Finding a set effective electron mass among crystals that contain zinc

Among 10 crystals that contain zinc, which one has an effective electron mass of 0.12 mₑ, within 0.01 mₑ? GLLB-SC calculations in GPAW 26.7.0 are run for one candidate at a time. The crystal structures come from an earlier relaxation with PBE.

Known band gap, taken from earlier calculations, per candidate:

```
candidate           band gap (eV)
ZnAl2O4 (spinel)              6.5
MgZnCd2S4 (I-4)               3.3
Zn2Hg3PbS6 (P3m1)             1.1
Zn3Be2Te3S2 (Cm)              1.0
Ba5Sr3Zn4S12 (Pm)             4.0
ZnCO3 (R-3c)                  6.2
ZnGeH6 (Imma)                 1.1
Zn5CdS6 (P3m1)                2.8
Zn4Te2SeS (Pm)                0.9
MgZn2CdSe4 (P-42m)            2.4
```

The choice follows a trend seen in earlier results for crystals that contain zinc. There, a larger band gap mostly means a larger effective electron mass.

The search starts with Zn3Be2Te3S2. The result is 0.20 mₑ.

This is too high. The next candidate is Zn4Te2SeS, whose band gap is smaller, at 0.9 eV. It gives 0.12 mₑ.

This is the one that was looked for, with the target of 0.12 mₑ met.